The aim is to find the biaxial strain in the (0001) plane at which the in-plane stress of RbLaAsCl (R3m) reaches 0.31 GPa, within 0.06 GPa. Calculations with PBEsol in VASP 6.6.1 are used to answer this. Calculations are available only at the settings -1, -0.5, +0.5 and +1 %.

The initial run is made at +1 % and gives 0.60 GPa.

At this stage the value was too high. It is known that more stretching needs more tensile stress. The search therefore turned to −0.5 %, and the result was −0.31 GPa.

A linear estimate from the last two results places the target near +0.52 %. The closest setting that can be used is +0.5 %, and it yields 0.30 GPa.

This is close enough to the target of 0.31 GPa, and the search stops.